Using PBEsol in VASP 6.6.1, I searched for the share of Sb replaced by Bi at which the calculated density of states near the Fermi level of V3Sb2 (R-3m) equals 0.941 states/eV per atom to within 0.004 states/eV per atom. Calculations can be carried out only at the following settings: 0, 25, 50, 75 and 100 %.

I started the search at 100 %, which gave 0.953 states/eV per atom. Starting from an extreme setting gave a value that was too high. With every remaining setting on one side, 50 % was tried next, and the result was 0.934 states/eV per atom.

A straight line through the last two runs reaches the target at about 68 %. The nearest available setting is 75 %, which gave 0.943 states/eV per atom. This is close enough to 0.941 states/eV per atom to fall within the tolerance, so no further runs were needed.